Which pressure brings the lattice parameter c of GeBi4Te7 (P-3m1) to 23.6922 Å, within 0.0400 Å, was established by successive rev-vdW-DF2 calculations with VASP. Calculations are available only at 0, 1, 2, 3 and 4 GPa, so the search is confined to these settings.

The first calculation, at 0 GPa, gives 23.9827 Å. It is known that pressure usually shortens the lattice parameters. As the result so far was too high, the search continued with 2 GPa, yielding 23.4749 Å. The straight line connecting the two latest results crosses the target at about 1.1 GPa, and the nearest available choice, 1 GPa, gives 23.6900 Å. That result falls within the tolerance, which brought the search to an end.

All runs mentioned in the preceding account are summarized below in their original order.

```
pressure (GPa)    c (Å)
0               23.9827
2               23.4749
1               23.6900
```